Among 12 crystals of space group P6_3mc that contain carbon, we look for one with a formation energy of 0.5582 eV/atom, to within 0.0400 eV/atom. Each candidate is calculated in turn, with PBE in GPAW.

We start from known values. Earlier calculations give the following volumes per atom:

| candidate | volume per atom (Å³) |
|---|---|
| GeSn2C | 22.62 |
| SnC | 16.36 |
| NbInC2 | 15.64 |
| Ge3C | 17.84 |
| NbGaC2 | 13.88 |
| TaC | 14.11 |
| ScAlCO | 11.78 |
| VSbC2 | 14.08 |
| NbTlC2 | 16.51 |
| GePb2C | 25.72 |
| AlTlCO | 13.76 |
| Si2GeC | 15.60 |

Earlier results for crystals of space group P6_3mc that contain carbon show that those with a larger volume per atom mostly have a higher formation energy. We use this to guide the choice.

1. Our first calculation, for ScAlCO, gives −1.7378 eV/atom.
2. That is too low, so next we take a crystal with a larger volume per atom: GePb2C, whose volume per atom is 25.72 Å³. It gives 0.9876 eV/atom.
3. By a linear estimate, the target should sit at a volume per atom near 23.52 Å³. So we try GeSn2C, whose volume per atom of 22.62 Å³ is closest, and obtain 0.6493 eV/atom.
4. Too high, so we move to a smaller volume per atom and try Ge3C (17.84 Å³), which gives 0.5620 eV/atom.

This crystal meets the target, and we stop after four runs.